Using VASP with r2SCAN, we change the thickness of a film with (110) faces for KCl (rock salt) until its electron affinity lies within 0.004 eV of 0.931 eV. Calculations are limited to the settings 6.6, 8.8, 11 and 13.3 Å.

Starting point: 6.6 Å, giving 1.011 eV. Since the first run, at an extreme setting, came out too high, the search can only move in one direction. 11 Å is next and yields 0.934 eV. That meets the target 0.931 eV within the tolerance. Search complete after two runs.